Using PBEsol in GPAW, I went through 13 crystals of space group Cmc2_1 one at a time to find one with a transverse speed of sound of 1.267 km/s, allowing 0.100 km/s. The table below gives the known mean atomic mass of each candidate.

| candidate | mean atomic mass (u) |
|---|---|
| Ag2SnTe3 | 119.54 |
| CdHg2Se3 | 125.08 |
| Ag2GeTe3 | 111.86 |
| Si3Ge2C | 40.25 |
| RbNaS3 | 40.93 |
| Ti2N2O | 27.95 |
| RbKS3 | 44.15 |
| Si2As2O | 44.40 |
| Cs2Te3 | 129.72 |
| Si2P2S | 30.04 |
| Ag2SiTe3 | 104.44 |
| Cs2Se3 | 100.55 |
| Si3GeC2 | 30.15 |

Earlier results for crystals of space group Cmc2_1 showed that those with a higher mean atomic mass mostly had a lower transverse speed of sound, so I used that to guide the choice.

I started with Ag2SnTe3, which gave 1.456 km/s.

Too high, so I moved to a higher mean atomic mass and tried CdHg2Se3, whose mean atomic mass is 125.08 u. The result was 1.390 km/s.

Since the value was too high, I went for Cs2Te3, with a higher mean atomic mass of 129.72 u. It came out at 1.325 km/s.

The result was within the tolerance, so the search among the crystals ended here after three runs.